One candidate at a time, the ionisation energy is calculated with HSE06@PBE in GPAW 26.7.0 until one of 12 sheets that contain aluminium gives 6.201 eV within 0.040 eV. Before these calculations, each structure was relaxed with PBE. Known band gap per candidate, taken from previous calculations:

```
candidate	band gap (eV)
AlP	3.188
Al2NCl	3.436
Al3Se2S	2.759
AlBN2	4.595
AlInCdTe4	0.848
Al6Se5S	2.751
Al3BN4	4.127
AlN	4.048
AlInCdSe4	1.205
AlSb	1.279
AlB3N4	5.129
AlAs	2.074
```

The choice of candidate relies on earlier results for sheets that contain aluminium, in which a larger band gap mostly came with a higher ionisation energy.

1. First run on AlB3N4: 6.419 eV.
2. Since the value is above the target, AlBN2 follows, with its smaller band gap of 4.595 eV. It gives 6.288 eV.
3. A straight line through the last two results puts the target at a band gap of about 4.240 eV. Nearest among those left: Al3BN4 (4.127 eV), giving 6.223 eV.

This crystal is the one sought. Search complete.